Target: mean nearest-neighbour distance of Al3GaIn2As6 (Cm) at 2.525 Å ± 0.002 Å. Variable: biaxial strain in the (010) plane. Method PBE, program VASP. Runs are available only at -1, 0, +1 and +2 %.

Run 1, at 0 %: 2.511 Å.

Because stretching a crystal usually moves its atoms apart, a value that is too low calls for a step toward +1 %. Run at +1 %: 2.525 Å. This is within the tolerance around the target of 2.525 Å, so the search ends here after two runs.